To identify a crystal with a mean nearest-neighbour distance of 2.8894 Å (tolerance 0.0300 Å) among 15 crystals that contain sulfur, candidates were calculated sequentially with rev-vdW-DF2 in VASP 6.6.1. Candidates and their known mean atomic masses:

| candidate | structure | mean atomic mass (u) |
|---|---|---|
| W3MoSe7S | P3m1 | 103 |
| PbS | P6_3/mmc | 120 |
| VSnSe2S2 | Pm | 65 |
| Ba2Ge2Se3S3 | C2/m | 75 |
| IrSO | P3m1 | 80 |
| SCl | Aea2 | 34 |
| Ge2Sb4Te5S3 | Pm | 98 |
| PbSnS2 | C2/m | 98 |
| ZnSnPbS3 | P3m1 | 81 |
| Cu3Se2S | P4/nmm | 63 |
| CrSeS | P3m1 | 54 |
| Sn4Te4SeS3 | P3m1 | 97 |
| VSb2S6 | R3 | 54 |
| CuS | wurtzite | 48 |
| Y2ZnS4 | spinel | 53 |

Among crystals that contain sulfur, a higher mean atomic mass has mostly been found together with a larger mean nearest-neighbour distance in earlier results. This trend is used to select candidates. The search starts with IrSO, which gives 2.1958 Å. Since the value is below the target, PbS is chosen next for its higher mean atomic mass of 120 u. It yields 2.8780 Å. With 2.8780 Å, PbS meets the target. No further candidates are calculated.